Suppose we want the density of B4AsP2N (Amm2) to be 3.88 g/cm³, within 0.01 g/cm³. At which pressure does this happen? We find out through calculations with PBEsol, run in Quantum ESPRESSO. Only 0, 4, 8 and 12 GPa are available as settings for the runs, and any answer must be chosen from among them.

A first run at 12 GPa gives us 4.03 g/cm³. Because the current value is too high, we need to push it the other way. Here a basic physical fact helps: pressure raises the density. Following it, we choose 4 GPa and obtain 3.88 g/cm³. This is close enough to 3.88 g/cm³ to count as a match, so no further runs are needed. In total we made two runs.